### Target shear modulus: a search among crystals that contain antimony

Among 13 crystals that contain antimony, we look for one whose shear modulus lies within 2.00 GPa of 20.74 GPa. The calculations use the unnamed code at the PBE level, one candidate at a time. For reference, the table below lists the mean nearest-neighbour distance of every candidate, taken from earlier calculations.

```
candidate         structure  mean nearest-neighbour distance (Å)
AlGaSbAs                 Pm                                2.558
NbSbO4                 Pnna                                1.948
MgGa2Sb2               R-3m                                2.710
Ga6Sb2AsP3               C2                                2.464
AlGa3Sb4              P-4m2                                2.691
Al2Ga2SbAs2P             P2                                2.471
AlGa2SbAs2               Pm                                2.514
Ga4Bi3Sb               I4mm                                2.905
Li2PtSb               F-43m                                2.754
Na3LiNb2Sb2O12           R3                                2.053
Li2TaSbO6               R-3                                1.980
GaSb            zinc blende                                2.691
Y2BiSb               P4/mmm                                3.134
```

The search draws on a trend seen in earlier results for crystals that contain antimony, where a larger mean nearest-neighbour distance mostly comes with a lower shear modulus. The first candidate is AlGa2SbAs2, with a calculated shear modulus of 35.15 GPa. Too high. The next choice is MgGa2Sb2, whose mean nearest-neighbour distance of 2.710 Å is larger, and it yields 21.17 GPa. That matches the target within the tolerance, and the search stops.